At which share of Sn replaced by In does the lattice parameter a of SnO (P4/nmm) come to 3.7741 Å, within 0.0020 Å? We answer this with LDA runs in SIESTA 5.4.2. We can run the calculations only at 0, 6.25, 12.5 and 25 %.

First run at 12.5 %: 3.7795 Å. Above target, direction unknown. Second run at 0 %: 3.8094 Å. The last step goes the wrong way. We switch to 25 %, on the other side, and get 3.7675 Å. The search ends here without a setting that fits. Results for 12.5 % and 25 % lie on either side of 3.7741 Å, and neither is close enough. Of the two, 12.5 % is closest, giving 3.7795 Å. Interpolating linearly between them gives about 18.1 %.